Using PBEsol in SIESTA, we determined the share of Hg replaced by Zn required for the density of Cd3Hg2Te4Se (I-4m2) to equal 5.975 g/cm³ within 0.050 g/cm³. Runs are available at 0, 25, 50, 75 and 100 % and at no other settings.

The first calculation, at 75 %, gave 6.077 g/cm³.

With the value too high and only one run available, the direction was uncertain, so a second calculation was carried out at 25 %. It gave 6.552 g/cm³.

The last step moved in the wrong direction, so the next calculation was made on the other side, at 100 %. It gave 5.821 g/cm³.

Although the target of 5.975 g/cm³ is bracketed by the results for 75 % and 100 %, two neighbouring settings, neither lies within the tolerance, so the search stops without a match. The closest result is 6.077 g/cm³, obtained with 75 %. Interpolating linearly, the target would be reached at roughly 85 %.